We look for the biaxial strain in its plane that brings the mean nearest-neighbour distance of HfSn2Se2S4 (single layer) to 2.581 Å. A deviation of 0.002 Å is allowed. The method is PBE, in VASP 6.6.1. The choice of setting is limited to -2.4, -1.2, 0, +1.2 and +2.4 %.

We begin at 0 % and get 2.602 Å. The result is too high. Recall that stretching a crystal usually moves its atoms apart. We therefore try -2.4 % and get 2.581 Å. This is within the tolerance. The search ends.